In this example, the question is which of 8 films with (11-20) faces that contain bromine has an ionisation energy of 5.2 eV, within 0.1 eV. We calculate the ionisation energy for one candidate at a time, using PBE in VASP 6.6.1.

Here is the band gap of every candidate, taken from earlier calculations:

| candidate | crystal structure | film | band gap (eV) |
|---|---|---|---|
| CrCuAsBr(11-20) | R3m | 5.6 Å | 0.289 |
| ZnCdBrN(11-20) | R3m | 5.2 Å | 0.624 |
| Cs3HBr2(11-20) | P-6m2 | 4.9 Å | 2.684 |
| NaAgBrCl(11-20) | R3m | 8.3 Å | 2.433 |
| CsKBr2(11-20) | R-3m | 7.5 Å | 3.524 |
| GaCuAsBr(11-20) | R3m | 8.1 Å | 1.345 |
| CsGeBr3(11-20) | R3m | 4.0 Å | 2.945 |
| KBrO3(11-20) | R3m | 9.1 Å | 4.330 |

For films with (11-20) faces that contain bromine, earlier results show a common pattern: when the band gap is larger, the ionisation energy is mostly higher as well. Let's use that to pick candidates.

To start, we calculate CrCuAsBr(11-20) and obtain 4.0 eV. That falls short, so the next candidate is NaAgBrCl(11-20), with a larger band gap of 2.433 eV. Its result is 5.7 eV. A straight line through the last two results puts the target at a band gap of about 1.802 eV. Among the crystals left, GaCuAsBr(11-20) comes nearest (1.345 eV), and it gives 5.2 eV. That value is close enough to the target of 5.2 eV, and this crystal is the one the search was after. It took three runs.